Finding the strain along [1-100] under uniaxial stress at which GaSe (P6_3/mmc) reaches a target density

To find the strain along [1-100] under uniaxial stress that gives GaSe (P6_3/mmc) a density of 5.031 g/cm³ (within 0.004 g/cm³), I ran a series of r2SCAN+D3(BJ) calculations in the unnamed code. Of all the settings one might want, only -1.5, -0.75, 0, +0.75 and +1.5 % can actually be computed.

The first calculation is at 0 % and yields 5.022 g/cm³. Here it helps to recall that stretching a crystal usually lowers its density. The value is currently too low, so the next run uses -0.75 % and gives 5.043 g/cm³. The search ends without a match. Settings -0.75 % and 0 % are neighbours, and their results bracket 5.031 g/cm³, yet both fall outside the tolerance. Of the two, 0 % comes closest at 5.022 g/cm³. Interpolating linearly between them puts the target at roughly -0.32 %.